## Tuning the maximum zone-centre phonon frequency without LO shift of SnS2 (CdI2 type) by strain along [1-100] under uniaxial stress

This memo reports a search for the strain along [1-100] under uniaxial stress at which SnS2 (CdI2 type) has a maximum zone-centre phonon frequency without LO shift of 333.18 cm⁻¹, to within 0.60 cm⁻¹. All runs use PBE+D3(BJ) in VASP. Only the following settings can be checked: -1, 0, +1 and +2 %.

A first calculation at -1 % returns 337.56 cm⁻¹. Run one was made at the end of the range and returned too high a value. That leaves settings on one side only. +1 % comes next and gives 331.90 cm⁻¹. Between -1 % and +1 % the target is crossed. A run at 0 % gives 334.72 cm⁻¹. For the neighbouring settings 0 % and +1 %, the results sit on either side of 333.18 cm⁻¹, but neither lies within tolerance. The search closes here without a match. Nearest is +1 % at 331.90 cm⁻¹, and linear interpolation suggests about +0.5 %.